We require a crystal, from 11 point defects in crystals that contain niobium, whose defect formation energy is 3.97 eV (tolerance 0.20 eV). Each candidate is calculated in turn with the unnamed plane-wave code at the PBEsol level.

Earlier calculations give the following values of maximum shift of a host atom for the candidates.

| candidate | crystal structure | defect | max. shift of a host atom (Å) |
|---|---|---|---|
| Ba2LaNbO6 | C2/m | La vacancy, cell of 39 atoms | 0.418 |
| Ta3Nb | Fm-3m | Ta vacancy (next to 8 Ta), cell of 31 atoms | 0.133 |
| NbVN2 | P-6 | V vacancy (site 3 of 3), cell of 35 atoms | 0.128 |
| Nb2Al3Ni | P6_3/mmc | Al vacancy, cell of 35 atoms | 0.158 |
| TaNbCo6 | P-6m2 | Co vacancy (site 2 of 2), cell of 23 atoms | 0.088 |
| Hf3Nb2CN4 | R-3m | Nb-on-Hf antisite (site 2 of 2), cell of 40 atoms | 0.065 |
| Ta3Nb4VN8 | Cm | V-on-Nb antisite (site 4 of 4), cell of 32 atoms | 0.046 |
| Ba2CaNb4PbO12 | I4/mmm | Pb-on-Ba antisite, cell of 40 atoms | 0.230 |
| NbPt2Si3 | Pmc2_1 | Pt vacancy (10-fold site), cell of 23 atoms | 0.192 |
| NbW2Si6 | C222 | Si-on-W antisite, cell of 36 atoms | 0.213 |
| TaNb2C3 | P2/m | Ta vacancy, cell of 23 atoms | 0.080 |

The selection draws on earlier results for point defects in crystals that contain niobium, in which a larger maximum shift of a host atom has mostly been accompanied by a higher defect formation energy. We began with the Co vacancy in TaNbCo6, which gives 2.14 eV. Next comes the Al vacancy in Nb2Al3Ni, chosen for its larger maximum shift of a host atom of 0.158 Å because the last result was too low, and it yields 3.14 eV. The last two results, joined by a straight line, point to a maximum shift of a host atom of about 0.216 Å. The Si-on-W antisite in NbW2Si6, with 0.213 Å, is the closest remaining candidate and gives 4.04 eV. This is the crystal sought, and the search ends after three runs.